Among 11 crystals that contain oxygen, one with a minimum direct gap of 2.17 eV (within 0.10 eV) is sought. Candidates are calculated one after the other with PBE+D3 in CP2K. Values of formation energy known from earlier calculations are listed below for each candidate:

<table>
<tr><th>candidate</th><th>structure</th><th>formation energy (eV/atom)</th></tr>
<tr><td>LaLuO3</td><td>P3m1</td><td>-3.412</td></tr>
<tr><td>Ba2O3</td><td>I4_1md</td><td>-2.130</td></tr>
<tr><td>AlGa3O6</td><td>R3</td><td>-2.163</td></tr>
<tr><td>Ca5S4O</td><td>I4/mmm</td><td>-2.350</td></tr>
<tr><td>Si3Sb2O9</td><td>P6_3/m</td><td>-2.150</td></tr>
<tr><td>SrCO3</td><td>Pnma</td><td>-2.308</td></tr>
<tr><td>Ge2CO2</td><td>I-4m2</td><td>-0.611</td></tr>
<tr><td>GeO2</td><td>P6_222</td><td>-1.453</td></tr>
<tr><td>SrO</td><td>rock salt</td><td>-2.805</td></tr>
<tr><td>KIO3</td><td>P1</td><td>-0.863</td></tr>
<tr><td>Bi4PBrO4</td><td>C2/m</td><td>-0.772</td></tr>
</table>

Earlier results for crystals that contain oxygen indicate that those with a higher formation energy mostly have a smaller minimum direct gap, and the choice was guided by this.

The search begins with SrCO3. Its minimum direct gap comes out as 4.46 eV. Too high a value is obtained, so the search moves to a higher formation energy. Bi4PBrO4, at -0.772 eV/atom, gives 0.26 eV. A linear estimate from the last two results places the target near a formation energy of -1.471 eV/atom. The closest remaining candidate is GeO2, at -1.453 eV/atom, which gives 2.96 eV. The value is too high. A candidate with a higher formation energy, KIO3 at -0.863 eV/atom, was calculated next and yields 2.14 eV. The result lies within tolerance, so this is the crystal being searched for.